At which pressure does the electronic permittivity of CsCu2Br3 (Cmcm) come to 4.49, within 0.03? This was answered with PBEsol calculations in Quantum ESPRESSO. Runs were possible only at 0, 1, 2 and 3 GPa.

At 1 GPa, the first run gave 4.30.

One run below the target left the direction open, so the next was made at 0 GPa. It gave 3.94.

The last step went the wrong way, so the next run was at 2 GPa, on the other side. It gave 4.48.

This was within the tolerance, and the search for 4.49 ended after three runs.

All runs described above are listed below in the order in which they were made.

```
pressure (GPa),electronic relative permittivity
1,4.30
0,3.94
2,4.48
```